At which thickness of a film with (110) faces does the band gap of SrCaPCl (P4/mmm) reach 0.876 eV, within 0.030 eV? Calculations with PBE in FLEUR MaX-R8.1 answer this. Before these calculations, the structures had been relaxed with r2SCAN. The settings available for runs are 6.1, 9.1, 12.1 and 15.2 Å, and no others.

The search begins with a run at 15.2 Å, which gives 0.673 eV. The first run sat at the edge of the available settings. Its value came out too low. All remaining candidates lie on one side, and 12.1 Å is next. It yields 0.775 eV.

The direction was right, the step too short. So we continue to 9.1 Å. The result is 0.881 eV. This result meets the target. The search stops after three runs.